Target mean nearest-neighbour distance of Zr2Fe (I4/mcm): scan over thickness of a film with (101) faces

This search looked for the thickness of a film with (101) faces at which Zr2Fe (I4/mcm) had a mean nearest-neighbour distance of 2.5672 Å, within 0.0080 Å. All runs used PET-OMat-S in UPET. The available settings were 4.2, 6.3, 8.3 and 10.4 Å, and no runs were made at other values.

The search began with a run at 8.3 Å and a result of 2.5473 Å. Because the value was too low and one run could not tell the direction, the next run was placed at 10.4 Å. It gave 2.5712 Å. This met the requirement, and no further runs were made.